At which strain along [0001] under uniaxial stress does the minimum direct gap of NaLiNb2O6 (R3) come to 3.21 eV, within 0.01 eV? The search answers this with PBE calculations in VASP. Calculations are available only at -3, -1.5, 0, +1.5 and +3 %.

A first calculation at +3 % yields 3.34 eV. The first run used an extreme setting. Its value was too high. Only settings on one side remain. The next run uses 0 %. It gives 3.27 eV. A linear estimate from the last two runs puts the target near −2.6 %. The closest setting that can be used is −3 %. The run there gives 3.21 eV. The tolerance is met. The search took three runs in total.

All runs are collected in the following table. They appear in the order in which they were carried out.

```
strain (%)  minimum direct gap (eV)
3                              3.34
0                              3.27
−3                             3.21
```